To find a crystal among 14 crystals of space group Immm with an effective hole mass of 1.36 mₑ, within 0.07 mₑ, the candidates were calculated one by one with r2SCAN, using VASP 6.6.1. Values of the minimum direct gap for all candidates came from earlier calculations and are shown below.

```
candidate  minimum direct gap (eV)
CsFeS2                       1.588
Ca2MgSe3                     3.175
Y2AlN3                       1.622
ZnPb2S3                      1.481
Sc4AlN5                      1.178
Y2ScN3                       0.960
HfTi2SiO8                    2.308
TiSi3O8                      2.253
Lu2TaNbO8                    2.838
MgZn3Cl8                     3.706
CsO                          2.203
GeSn3O8                      1.717
ZrTi3O8                      2.510
Mg5Se4S                      2.473
```

Earlier results for crystals of space group Immm showed that those with a larger minimum direct gap mostly had a larger effective hole mass, and this guided the choice of candidates.

1. For the first candidate, Y2AlN3, the calculation gave an effective hole mass of 0.44 mₑ.
2. As the result lay below the target, ZrTi3O8 was taken next for its larger minimum direct gap of 2.510 eV, and it gave 2.17 mₑ.
3. A linear estimate from the last two results put the target near a minimum direct gap of 2.094 eV. The closest remaining candidate was CsO (2.203 eV), which gave 1.72 mₑ.
4. A straight line through the last two results gave about 1.957 eV for the minimum direct gap at the target. The candidate left closest to this was GeSn3O8, at 1.717 eV, and it gave 1.40 mₑ.

This was the crystal that had been sought, and the search ended there.